This entry records a search over biaxial strain in the (001) plane for Cu2AgAu (Pmm2). The target is an in-plane stress of -1.05 GPa, within 0.20 GPa, and each run is a PBEsol calculation in VASP. The available runs cover -1, -0.5, +0.5 and +1 % and nothing in between.

The run at -1 % comes out at -2.21 GPa.

With the value too low, I used what is known from physics: more stretching needs more tensile stress. That pointed me to -0.5 %, and the run gave -1.08 GPa. That is within the tolerance, so I ended the search here after two runs.